Crystals of three elements: screening by effective electron mass

Search among 10 crystals of three elements for an effective electron mass of 0.625 mₑ, tolerance 0.020 mₑ. Each candidate run separately with optB88-vdW in CP2K. Before these runs, all structures were relaxed with r2SCAN+D3(BJ).

The table lists the minimum direct gap for each candidate. These values come from earlier calculations.

```
candidate	minimum direct gap (eV)
CaPbF4 (P4/nmm)	4.3
Ga5InTe6 (Cm)	0.9
Sb2S2O (C2/m)	1.2
SrPbF4 (P4/nmm)	4.3
Ga3InSe4 (Cm)	0.6
BaPbF4 (P4/nmm)	4.2
HfSnS4 (P-3m1)	1.8
Zr2HfS6 (P-3m1)	1.5
W3Se2S4 (Cm)	1.4
WAsBr (P6_3mc)	1.0
```

For crystals of three elements, a larger minimum direct gap mostly goes with a larger effective electron mass. That is from earlier results. We use it to pick the next candidate.

First candidate: Sb2S2O. Effective electron mass: 0.380 mₑ. Under target, so larger minimum direct gap next. Candidate BaPbF4, minimum direct gap 4.2 eV. Result: 0.586 mₑ. This is below the target, so a crystal with a larger minimum direct gap is next: CaPbF4, with 4.3 eV. It gives 0.633 mₑ. The crystal we looked for is found. The search ends.